To find the pressure at which YSe (rock salt) had a mean nearest-neighbour distance of 2.869 Å, within 0.003 Å, a series of rSCAN calculations was run in GPAW 26.7.0. Only the settings 0, 1.5, 3 and 4.5 GPa were available for the runs.

The first run, at 4.5 GPa, gave 2.829 Å.

The result up to this point had been too low. As pressure usually brings the atoms closer together, 1.5 GPa lay on the side that should correct this, and it gave 2.859 Å.

A linear estimate from the last two runs put the target at about 0.5 GPa, so the next run was made at the nearest available setting, 0 GPa. It gave 2.875 Å.

For 0 GPa and 1.5 GPa, two neighbouring settings, the results enclosed the target of 2.869 Å without either coming within the tolerance. I therefore recorded 0 GPa as the closest, with 2.875 Å. Along a straight line between the two results, the target was reached at about 0.6 GPa.